Finding the biaxial strain in its plane for a target mean nearest-neighbour distance in Hf3SeS5 (single layer)

We look for the biaxial strain in its plane at which Hf3SeS5 (single layer) has a mean nearest-neighbour distance of 2.594 Å. A deviation of up to 0.001 Å is accepted. The calculations use RPBE in GPAW 26.7.0. We can run calculations at the following settings only: -0.75, 0, +0.75 and +1.5 %.

The first setting tried is 0 %. The calculation gives 2.588 Å. The last value was too low. It is known that stretching a crystal usually moves its atoms apart. We therefore try +1.5 %. With this setting the result is 2.600 Å. A linear estimate from the last two runs puts the target near +0.75 %. The closest setting that can be used is +0.75 %. The run there gives 2.594 Å. The result lies within the tolerance. The search took three runs in total.

Here is the complete list of runs described above. They appear in the order in which they were carried out.

```
strain (%)  mean nearest-neighbour distance (Å)
0                                         2.588
1.5                                       2.600
0.75                                      2.594
```